### Searching crystals of space group R-3 that contain oxygen for the desired minimum direct gap

The aim here is to find which of 9 crystals of space group R-3 that contain oxygen has a minimum direct gap of 6.884 eV within 0.200 eV, calculating the minimum direct gap with r2SCAN in VASP for one candidate at a time. The geometries were taken from an earlier relaxation with PBE. The following table gives the known mean atomic mass of each candidate.

\begin{tabular}{lr}
\hline
candidate & mean atomic mass (u) \\
\hline
LuGaO3 & 58.5 \\
MgSiO3 & 20.1 \\
La2MgTiO6 & 44.6 \\
La2HfPbO6 & 76.0 \\
ZnIn2SiO6 & 41.9 \\
Na2TaSbO6 & 44.5 \\
Al2O3 & 20.4 \\
Tl6TeO6 & 111.5 \\
AlGaBi2O6 & 61.1 \\
\hline
\end{tabular}

Earlier results for crystals of space group R-3 that contain oxygen show that those with a higher mean atomic mass mostly have a smaller minimum direct gap, and this guided the choice of candidates.

The first candidate is AlGaBi2O6, whose minimum direct gap comes out as 3.091 eV. To raise the value, the search moves to a lower mean atomic mass and takes MgSiO3 (20.1 u), which gives 6.753 eV. This crystal meets the target within the tolerance and ends the search.